The question was at which biaxial strain in the (001) plane the volume per atom of CrFeCo2N4 (Cm) reaches 9.482 Å³, to within 0.005 Å³. I've tried to answer it with r2SCAN calculations in VASP 6.6.1. We can run at -1.5, -1, -0.5 and 0 %, but not at anything in between or beyond those.

I started at 0 %, which gave 9.550 Å³. Because stretching a crystal usually gives it more volume, a value that is too high tells you which side of the range to search. I therefore went to −1 % and got 9.484 Å³. That falls within the tolerance, so no further runs were needed.